**Tuning the elastic constant C12 of LiI (rock salt) through the pressure**

Calculations with PET-OMAD-S in UPET are used to find the pressure at which the elastic constant C12 of LiI (rock salt) comes to 16.37 GPa, within 0.70 GPa. The available runs cover 0, 1.5, 3 and 6 GPa and nothing in between.

We start at 0 GPa and obtain 11.52 GPa. The search began at one boundary of the settings, where the value proved too low. Moving to the only side left, it tries 3 GPa and finds 17.60 GPa. The results at 0 GPa and 3 GPa bracket the target. A run at 1.5 GPa, between them, yields 14.20 GPa. The search ends without a match. The target, 16.37 GPa, falls between the results for 1.5 GPa and 3 GPa, two adjacent settings, yet both miss it by more than the tolerance. The nearest result is 17.60 GPa, from 3 GPa. Drawing a straight line between the two results puts the target at roughly 2.5 GPa.